In this exercise we ask at which biaxial strain in the (001) plane the band gap of AlGa5N6 (Cm) reaches 2.121 eV, within 0.010 eV. We answer it with PBE calculations in the unnamed code. The available settings are limited to -2.4, -1.2, 0, +1.2 and +2.4 %.

We start at -1.2 %. The result is 2.091 eV. That is too low. From one run we cannot tell which way to go, so we try -2.4 % next. It gives 2.124 eV. That is close enough to the target of 2.121 eV, and we can stop. If we interpolate between the runs, the value 2.121 eV itself lies at about -2.29 %.